Runs with PBEsol in VASP determine at which biaxial strain in the (0001) plane the density of Zn4CdSeS4 (R3m) equals 4.61 g/cm³, within 0.01 g/cm³. For this question, the workflow performs runs at -0.75, 0, +0.75 and +1.5 % and at no intermediate setting.

A first run at +1.5 % returns 4.52 g/cm³.

Because stretching a crystal usually lowers its density, a result that is too low points to 0 % as the next setting. That run gives 4.61 g/cm³.

That is within the tolerance, which ends the search after two runs.